We search 10 crystals of space group P3m1 for a volume per atom of 20.7 Å³ within 0.8 Å³. The volume per atom of each candidate is calculated separately with HSE06 in VASP 6.6.1.

The table gives the known mean atomic mass for every candidate.

| candidate | mean atomic mass (u) |
|---|---|
| Al3Ga2InN6 | 34.9 |
| Al5InSb6 | 81.7 |
| Si3SnO8 | 27.6 |
| Al6SbAs4P | 51.2 |
| ZnHgPbSe3 | 118.3 |
| GaAl3N4 | 25.8 |
| ZnCdSe2 | 83.9 |
| AlAgTe2 | 97.5 |
| MgZnS2 | 38.5 |
| Mg5HgSe2S4 | 50.7 |

For crystals of space group P3m1, earlier results link the mean atomic mass to the volume per atom. Those with a higher mean atomic mass mostly have a larger volume per atom. The search makes use of this trend.

Starting with Si3SnO8, the result is 19.3 Å³. The result is below the target. A higher mean atomic mass is chosen next: Al3Ga2InN6, with 34.9 u, which gives 11.5 Å³. Contrary to the expected trend, Al3Ga2InN6 lies further from the target. The mean atomic mass alone does not decide the outcome. Since the value is too low, ZnCdSe2 is taken next for its higher mean atomic mass of 83.9 u. The result is 26.0 Å³. The value lies above the target. The next choice is Al6SbAs4P, with a lower mean atomic mass of 51.2 u. It gives 23.4 Å³. This result is too high, so the next candidate should have a lower mean atomic mass. It is MgZnS2, with a mean atomic mass of 38.5 u, and gives 21.3 Å³. The crystal therefore meets the target. No further candidates were examined.